Finding the pressure that gives KHf2BiO6 (Amm2) a set minimum direct gap

r2SCAN calculations in VASP are used to find the pressure at which KHf2BiO6 (Amm2) has a minimum direct gap of 4.656 eV, to within 0.010 eV. Only the settings 0, 5, 10 and 15 GPa are open for runs.

At 0 GPa the calculation gives 4.427 eV. First run at an extreme setting: the value is too low. All remaining settings lie on one side of it. Next is 10 GPa, with a result of 4.580 eV. Drawing a straight line through the last two results gives about 15.0 GPa. 15 GPa is the nearest setting and yields 4.654 eV. That is near enough to 4.656 eV, so the search ends after three runs.